**Setting the formation energy of CaZrO3 (Pnma) by share of O replaced by S**

The target is a formation energy of -2.9058 eV/atom for CaZrO3 (Pnma), within 0.0800 eV/atom. To find the share of O replaced by S that gives it, runs with SevenNet-l3i5 in SevenNet were made. Runs are restricted to 0, 16.7, 58.3, 91.7 and 100 %, and no intermediate settings can be computed.

The search begins at 91.7 %, which gives -1.8282 eV/atom.

With the value above the target and only one run so far, a second run at 16.7 % is needed. It yields -2.9481 eV/atom. Since the result falls within the tolerance of the target, the search ends.